**Crystals that contain cadmium selected by their formation energy**

Among 10 crystals that contain cadmium, we search for one whose formation energy equals -1.37 eV/atom to within 0.08 eV/atom. Each candidate is calculated in turn with MACE-MPA-0 in MACE 0.3.16.

For each candidate, the table below lists the volume per atom obtained in earlier calculations.

```
candidate          volume per atom (Å³)
CdSeO3 (R-3c)                    15.245
ZnCdSn2Sb4 (Aem2)                34.173
In2CdGeP4 (I-42m)                24.887
Mg8ZnCdO10 (P2/m)                10.105
CdCu2SiTe3Se (Cm)                27.539
CdSnO3 (Pca2_1)                  12.875
Zn2CdTe2O (Cm)                   23.924
ZnCdSe2 (P3m1)                   26.873
Mg2CdO3 (Cm)                     13.610
SrCdO2 (P4/mmm)                  15.574
```

Earlier results give a useful pointer here: among crystals that contain cadmium, those with a larger volume per atom tend, in most cases, to have a higher formation energy as well. Starting with CdSeO3, we obtain a formation energy of -0.71 eV/atom. Since the value is too high, we move to a crystal with a smaller volume per atom, namely Mg8ZnCdO10 at 10.105 Å³. Its result is -2.50 eV/atom. The last two results, joined by a straight line, point to a volume per atom of about 13.350 Å³. We take Mg2CdO3, whose volume per atom of 13.610 Å³ is closest, and obtain -2.20 eV/atom. After three runs, the search closes without finding the crystal it was looking for. Judging from the results and the guiding rule, that crystal should have a volume per atom somewhere between 13.610 Å³ and 15.245 Å³, yet no remaining candidate lies in this interval. The nearest value obtained was -0.71 eV/atom, for CdSeO3.